### Selection of a crystal by work function from films with (010) faces

We sought, among 16 films with (010) faces, a crystal with a work function of 4.878 eV to within 0.090 eV. Candidates were calculated one after another with PBEsol using SIESTA.

The following table gives the mean nearest-neighbour distance of the candidates, taken from earlier calculations.

```
candidate,crystal structure,film,mean nearest-neighbour distance (Å)
Zr2TiNi3(010),–,"15 Å, Ti at the surface",2.5527
Al2RuN3(010),Pmmn,6.2 Å,2.0224
LiBi2(010),Cmcm,7.6 Å,3.0370
PtSi(010),Pnma,9.0 Å,2.3886
FeNiF4(010),Cmmm,13.4 Å,2.0056
ZrHfO4(010),Cmmm,3.5 Å,2.0462
AgAu2Sn(010),Cmcm,10.2 Å,2.8788
Ca2Cu(010),Pnma,8.3 Å,2.7569
HfMoP2(010),Imm2,6.8 Å,2.4891
FeCo(010),–,"10 Å, Fe at the surface",2.3980
Mn2Fe3Co5(010),–,"10 Å, Mn at the surface",2.3966
TiSi(010),Pnma,5.5 Å,2.4421
ZrNi(010),–,"15 Å, Zr at the surface",2.6076
NiPtGe2(010),Pmc2_1,18.2 Å,2.4069
Fe3Co5W2(010),–,"10 Å, W at the surface",2.4316
AuPdSn8(010),C222,11.6 Å,2.7895
```

For films with (010) faces, earlier results indicate that the work function is mostly smaller where the mean nearest-neighbour distance is larger. The search made use of this relation. The calculation for Ca2Cu(010), taken first, gives 2.023 eV. To raise the result, we selected a crystal with a smaller mean nearest-neighbour distance: FeNiF4(010), at 2.0056 Å. Its calculation yields 5.322 eV. A straight line through the two most recent results meets the target at a mean nearest-neighbour distance near 2.1067 Å. The nearest remaining candidate, ZrHfO4(010) with 2.0462 Å, gives 5.436 eV. Contrary to the rule of thumb, the result for ZrHfO4(010) moved away from the target, indicating that the mean nearest-neighbour distance is not the only factor. To lower the result, we selected a crystal with a larger mean nearest-neighbour distance: PtSi(010), at 2.3886 Å. Its calculation yields 4.922 eV. This agrees with the target of 4.878 eV within the tolerance, so this crystal is the one sought, identified after four runs.